# Which of the crystals that contain aluminium has the wanted estimated Vickers hardness?

Which of these 11 crystals that contain aluminium has an estimated Vickers hardness of 3.7 GPa, within 0.4 GPa? To answer that, the candidates were calculated one at a time with SevenNet-l3i5 in SevenNet.

Previous calculations provide the bulk modulus of all candidates, as follows:

| candidate | bulk modulus (GPa) |
|---|---|
| AlGa6As5P2 (Cm) | 64.7 |
| AlBP2 (R3m) | 101.0 |
| AlGa4SbAs3P (Cm) | 60.5 |
| Al7SbAs2P4 (Cm) | 69.8 |
| Al5GaPN5 (Cm) | 159.7 |
| Al4InP5 (R3m) | 74.4 |
| AlIn3N4 (P-43m) | 143.1 |
| AlB5P6 (Cm) | 166.3 |
| Ga3AlN4 (Pm) | 176.6 |
| AlInAs2 (P-4m2) | 57.5 |
| AlGaIn2Sb4 (P-4m2) | 35.7 |

Earlier results for crystals that contain aluminium show that those with a higher bulk modulus mostly have a higher estimated Vickers hardness. That gives a sensible way to choose which candidate to try.

Starting with Al7SbAs2P4, the calculated estimated Vickers hardness is 5.1 GPa. This is more than the target, which points toward a lower bulk modulus. AlInAs2, with 57.5 GPa, gives 3.9 GPa. This is close enough to the target of 3.7 GPa, so the search ends here, after two runs.